Solution: choosing one of the crystals of space group C2/m that contain chlorine by its formation energy

The task is to pick from 12 crystals of space group C2/m that contain chlorine one whose formation energy is -2.22 eV/atom, to within 0.04 eV/atom. I run PBE+D3 calculations in CP2K 2026.2 for one candidate after another.

The table lists the mean atomic mass, which I already have for all candidates.

| candidate | mean atomic mass (u) |
|---|---|
| Cd3Bi2S2Cl8 | 73.5 |
| Zn3Bi2S2Cl8 | 64.1 |
| Mg3Bi2S2Cl8 | 55.9 |
| MgCdCl4 | 46.4 |
| InAuCl4 | 75.6 |
| InAgCl4 | 60.7 |
| NaInCl4 | 46.6 |
| Bi4PClO4 | 96.6 |
| MgZnCl4 | 38.6 |
| CaCdCl4 | 49.0 |
| CaMgCl4 | 34.4 |
| Hg3Bi2S2Cl8 | 91.2 |

I choose using a trend from earlier results for crystals of space group C2/m that contain chlorine: where the mean atomic mass is higher, the formation energy is mostly higher as well. I begin with Hg3Bi2S2Cl8 and get a formation energy of -0.81 eV/atom. To bring the value down I need a lower mean atomic mass, so I calculate CaMgCl4 (34.4 u) and find -2.20 eV/atom. This is the crystal I was looking for, found after two runs.